Calculations with r2SCAN, run in the unnamed code, were set up to find the shear strain ε_xy at which the energy above the undeformed crystal of BN (zinc blende) reached 4.3 meV/atom, give or take 0.7 meV/atom. Only a fixed set of settings was available for the simulations: +0.29, +0.57, +0.86, +1.14, +1.43, +1.71 and +2 %.

At +1.43 %, the starting point, the result was 7.0 meV/atom. The value so far was too high. Since the energy rises as the crystal is deformed further, the next run used +0.57 %, which gave 1.1 meV/atom. The results at +0.57 % and +1.43 % fell on either side of the target, so the search moved to +1.14 %, which gave 4.5 meV/atom. This matched 4.3 meV/atom closely enough, and the search was complete.